We look for the biaxial strain in the (0001) plane that brings the density of TlBiTeSe (R3m) to 8.308 g/cm³ (tolerance 0.010 g/cm³), calculating with PBEsol in VASP. Keep in mind that runs are restricted to -3, -2, -1 and 0 %.

Run one is at 0 % and yields 8.240 g/cm³.

So far the result is too low. We know that stretching a crystal usually lowers its density. That points to -1 %, which gives 8.307 g/cm³. That is within the tolerance, so the search stops here.